To find the strain along [100] under uniaxial stress that gives Si3GeO8 (Pmmm) a mean nearest-neighbour distance of 1.7868 Å (within 0.0004 Å), we ran a series of r2SCAN calculations in VASP. Only the settings 0, +0.5, +1 and +1.5 % can be used here, so any value in between has to be judged from these runs.

At 0 %, the result is 1.7812 Å.

The current value is too low, and stretching a crystal usually moves its atoms apart. This points to +0.5 % as the next setting. The run gives 1.7840 Å.

A linear estimate from the last two runs puts the target near +1.00 %. We run at +1 %, the closest available setting, and get 1.7867 Å.

This falls inside the tolerance, so no further runs are needed. In total the search took three runs.